The thickness of a hydrogen-capped film with (111) faces at which C (diamond) reaches the ionisation energy I was after

My question here is simple: what thickness of a hydrogen-capped film with (111) faces brings the ionisation energy of C (diamond) to 3.43 eV, give or take 0.03 eV? To find out, I ran PBEsol calculations in GPAW. Only the following settings could be computed: 4.1, 8.2, 12.3 and 16.4 Å.

I started at 12.3 Å and got 3.51 eV.

That is too high, and one run does not tell me which way to go, so I tried 16.4 Å next. It gives 3.44 eV. That is close enough to the target of 3.43 eV, so the search ends after two runs.